The aim is the biaxial strain in the (0001) plane at which the density of ScCo4Si (P-6m2) comes to 6.55 g/cm³, within 0.02 g/cm³. The runs use PET-OMat-S in UPET. Calculations are available only at -2.4, -1.2, 0, +1.2 and +2.4 %.

A first calculation at +2.4 % returns 6.45 g/cm³.

So far the result is too low. Because stretching a crystal usually lowers its density, the search moves to +1.2 %. The result there is 6.55 g/cm³.

This is within the tolerance, so the search ends.